### Biaxial strain in the (100) plane and the mean nearest-neighbour distance of WGe2 (I4/mmm)

Calculations with PBE in GPAW are used to find the biaxial strain in the (100) plane at which WGe2 (I4/mmm) attains a mean nearest-neighbour distance of 2.7128 Å, to within 0.0010 Å. Calculations are available only at the settings -0.5, 0, +0.5 and +1 %.

The opening run is made at 0 % and gives 2.7025 Å. The value obtained so far is too low. Since stretching a crystal usually moves its atoms apart, the next run uses +1 %, which gives 2.7173 Å. By a linear estimate through the last two points, the target lies at about +0.70 %. The next run therefore uses +0.5 % and gives 2.7100 Å. The search concludes without success. The target of 2.7128 Å lies between the values for the adjacent settings +0.5 % and +1 %, and both miss it by more than the tolerance. The closer value, 2.7100 Å, belongs to +0.5 %. A linear estimate puts the required setting at about +0.69 %.